Tuning the ionisation energy of C (diamond) by thickness of a hydrogen-capped film with (111) faces

This entry determines the thickness of a hydrogen-capped film with (111) faces at which the ionisation energy of C (diamond) reaches 3.957 eV, within 0.020 eV, using HSE06@PBE calculations in GPAW. Structural relaxation preceded these calculations and was done with PBE. Of all possible settings, only 6.2, 10.3, 14.4 and 18.6 Å are covered by calculations.

The search begins at 6.2 Å, with a result of 4.406 eV.

Too high a value at the very first setting, which lies at one end of the range, leaves settings on one side only. Of these, 10.3 Å is tried next and gives 4.139 eV.

The last step went the right way but not far enough, so the next run goes further, to 14.4 Å. It gives 4.027 eV.

Moving further in the same direction, to 18.6 Å, gives 3.969 eV.

The search is complete after four runs, since the result lies within the tolerance.